A crystal with a specified elastic constant C12 from among crystals of space group P-43m that contain tin

Among 12 crystals of space group P-43m that contain tin, we searched for one with an elastic constant C12 of 36 GPa, within 5 GPa, calculating one candidate at a time with VASP at the PBEsol level.

For each candidate, the table below gives the formation energy obtained in earlier calculations.

```
candidate    formation energy (eV/atom)
K4SnTe4                           -0.73
K4SnS4                            -0.96
Sn3P4                              0.06
Rb4SnS4                           -0.97
Si3Sn5                             0.13
SiSn3C4                            0.56
Si5Sn3                             0.13
Si3SnC4                            0.07
Tl4SnS4                           -0.29
SnC7                               1.30
Ti4PdPt3Sn4                       -0.80
Sn5C3                              0.95
```

For crystals of space group P-43m that contain tin, earlier results indicate that the elastic constant C12 is mostly higher where the formation energy is higher. We use this to guide the choice.

The first candidate is SiSn3C4, with a calculated elastic constant C12 of 109 GPa. With the result above the target, we turned to Tl4SnS4, whose formation energy of -0.29 eV/atom is lower, and found 24 GPa. On a linear estimate from the two most recent results, the target corresponds to a formation energy near -0.17 eV/atom. The closest remaining candidate is Sn3P4, at 0.06 eV/atom. Its result is 30 GPa. Being too low, this led us to a candidate with a higher formation energy, namely Si3Sn5 (0.13 eV/atom), for which the calculation gives 39 GPa. Since this lies within the tolerance, this crystal is the one that was looked for, and four runs were needed in all.